The minimum direct gap of SnS2 (CdI2 type) is to be brought to 2.134 eV, within 0.030 eV, by choice of the biaxial strain in the (0001) plane. Runs at several settings are calculated with r2SCAN+D3(BJ) in GPAW. Runs can be performed at the following settings only: 0, +1, +2 and +3 %.

The first run is made at +3 %, and 1.569 eV is obtained. Too low a value was returned by the first run, made at an extreme setting. This left settings on a single side, of which +2 % was taken next. It gave 1.846 eV.

The last two runs are joined by a straight line, which meets the target at about +1.0 %. The nearest setting, +1 %, gives 2.124 eV. The result lies close enough to the target, and no further runs are needed. In total, three runs were made.